At which share of Zn replaced by Mg does the lattice parameter c of Zn4Cd4Te5Se3 (Pm) reach 14.788 Å, within 0.020 Å? This is answered here by calculations with r2SCAN in VASP 6.6.1. Keep in mind that runs exist only for 0, 25, 50, 75 and 100 %, so the answer must be one of these settings.

Run one is made at 100 %. It gives 14.847 Å. The search began at one boundary of the settings, where the value proved too high. Moving to the only side left, it tries 50 % and finds 14.660 Å. A linear estimate from the last two results puts the target near 84 %. We run the closest available setting, 75 %, and obtain 14.747 Å. Here the target falls in a gap. The results for the neighbouring settings 75 % and 100 % lie on either side of 14.788 Å, and neither is within the tolerance. The nearest is 75 %, which gives 14.747 Å. A linear estimate between the two places the target at roughly 85 %.